The question is at what biaxial strain in its plane the film height of GeBiSbTe4 (single layer) equals 11.204 Å, give or take 0.010 Å. Each run is a PBE calculation in VASP 6.6.1. The choice is limited to 0, +0.5, +1 and +2 %. Settings in between can't be run.

Run one is at 0 % and yields 11.251 Å.

We started at the end of the range, and the result came out too high. That leaves settings on one side only. Next is +0.5 %, which gives 11.203 Å. This meets the target, and we stop.